## Looking among iodine-doped crystals for one with the wanted change in volume per atom

The question here is which of 12 iodine-doped crystals has a change in volume per atom of 3.399 %, within 0.100 %. The change in volume per atom is calculated with rev-vdW-DF2 in Quantum ESPRESSO 7.5, one candidate at a time.

Here is the distance to the site's neighbours of each candidate, as known from earlier calculations:

\begin{tabular}{lrrr}
\hline
candidate & crystal structure & defect & mean distance to neighbours (Å) \\
\hline
TaWS4 & P-6m2 & I-doped, cell of 24 atoms & 2.8346 \\
WMo3S8 & Pmm2 & I-doped, cell of 24 atoms & 2.8114 \\
ZrHfS4 & P-3m1 & I-doped, cell of 24 atoms & 2.9584 \\
Sn2SeS3 & P3m1 & I-doped, cell of 24 atoms & 3.0446 \\
NbMoSe2S2 & P3m1 & I-doped, cell of 24 atoms & 2.8258 \\
GeBi2Te2Se2 & R3m & I-doped, cell of 28 atoms & 3.3027 \\
GeSb2Te3S & R3m & I-doped, cell of 28 atoms & 3.1615 \\
Ti2WMoTe8 & P3m1 & I-doped, cell of 36 atoms & 2.8253 \\
WMoTe4 & P-6m2 & I-doped, cell of 24 atoms & 2.7774 \\
GeBi2Sb2Te7 & P3m1 & I-doped, cell of 36 atoms & 3.2950 \\
TiMoTe4 & P-6m2 & I-doped, cell of 24 atoms & 2.7678 \\
W4TeSe7 & P3m1 & I-doped, cell of 36 atoms & 2.8146 \\
\hline
\end{tabular}

What helps here is that, for iodine-doped crystals, earlier results show a larger distance to the site's neighbours mostly going with a larger change in volume per atom. I picked candidates on that basis.

I started with I-doped Sn2SeS3, which gave 4.667 %.

The result lies above the target. The next candidate was I-doped NbMoSe2S2, with a smaller distance to the site's neighbours of 2.8258 Å, and it gave 2.241 %.

From the two latest results, a straight line suggests a distance to the site's neighbours of roughly 2.9302 Å. Among the remaining candidates, I-doped ZrHfS4 is closest with 2.9584 Å. Its result was 3.389 %.

That matches the target of 3.399 % within the tolerance, so this is the crystal I was looking for. It took three runs to find it.